### Searching crystals of space group P-4m2 for a chosen minimum direct gap

Our goal is a minimum direct gap of 3.6 eV, within 0.1 eV, among 14 crystals of space group P-4m2. We compute the minimum direct gap of one candidate after another with r2SCAN in the unnamed code. The next table collects the mean nearest-neighbour distance for each candidate, as found in earlier calculations.

```
candidate	mean nearest-neighbour distance (Å)
MgZn2HgTe4	2.7018
LuNbO4	2.0644
GaAlSb2	2.6641
AlGaIn2P4	2.4260
TaAlO4	1.9005
CdHgTeS	2.6490
MgCdTe2	2.8089
ZrHfSe4	2.6656
Zn4Te3Se	2.5851
AlGaIn2As4	2.5153
ZrTiCo2Sb2	2.5749
ZrHfS4	2.5302
ZrTiCo2Bi2	2.6304
La2O3	2.4154
```

Among crystals of space group P-4m2, a larger mean nearest-neighbour distance mostly goes with a smaller minimum direct gap, according to earlier results. This guides our next pick.

The first candidate is ZrHfSe4. It gives 0.7 eV. Since the value lies below the target, we move to a smaller mean nearest-neighbour distance and take TaAlO4, at 1.9005 Å. It yields 3.5 eV. So this is the crystal we want. The search takes two runs in total.